The question here is at which pressure the maximum zone-centre phonon frequency without LO shift of Al2CoNi (P4/mmm) reaches 405 cm⁻¹, to within 1 cm⁻¹. We answer it with PBEsol calculations in VASP 6.6.1. The set of possible runs is fixed: 0, 1.5, 3, 4.5 and 6 GPa.

We start at 0 GPa, which gives 385 cm⁻¹. The first run used the setting at one end of the range, and its value came out too low. That leaves only the settings on one side, so 3 GPa is tried next. It gives 395 cm⁻¹.

On a straight line through the two most recent points, the target would be met at about 6.0 GPa. The closest available setting, 6 GPa, gives 405 cm⁻¹. That is within the tolerance, and the search is complete.